At which biaxial strain in the (010) plane does the density of Ba3ZrTi2O9 (Pmm2) come to 5.983 g/cm³, within 0.020 g/cm³? This is answered with r2SCAN in VASP 6.6.1. Runs are available only at 0, +1, +2 and +3 %.

Starting at +3 %, the value is 5.774 g/cm³. The next run uses +2 % and gives 5.852 g/cm³. This choice follows from the last result, which was too low, and from the fact that stretching a crystal usually lowers its density. A linear estimate from the last two runs puts the target near +0.3 %. The closest available setting is 0 %, which gives 6.012 g/cm³. The runs at 0 % and +2 % lie on either side of the target. The next one is at +1 %, between them. The result is 5.931 g/cm³. The best available setting is 0 %, with 6.012 g/cm³. It is not within the tolerance of the target, 5.983 g/cm³. The target falls between the results of the neighbouring settings 0 % and +1 %. Interpolating linearly between them gives about +0.4 %.

The following table gives every run in this section, in the order in which it was carried out.

```json
[
  {"strain (%)": 3, "density (g/cm³)": 5.774},
  {"strain (%)": 2, "density (g/cm³)": 5.852},
  {"strain (%)": 0, "density (g/cm³)": 6.012},
  {"strain (%)": 1, "density (g/cm³)": 5.931}
]
```